We sought the strain along [111] under uniaxial stress at which the density of CdAg (CsCl type) reaches 9.74 g/cm³, within 0.01 g/cm³, using r2SCAN calculations in the unnamed plane-wave code. Only the settings -2.4, -1.2, 0, +1.2 and +2.4 % are accessible in the present set of runs.

The first run, at 0 %, gives 9.78 g/cm³.

At this stage the result was too high. It is known that stretching a crystal usually lowers its density, so +1.2 % was chosen next, giving 9.74 g/cm³. Since this result is within the tolerance, no further runs were needed. In total, the search took two runs.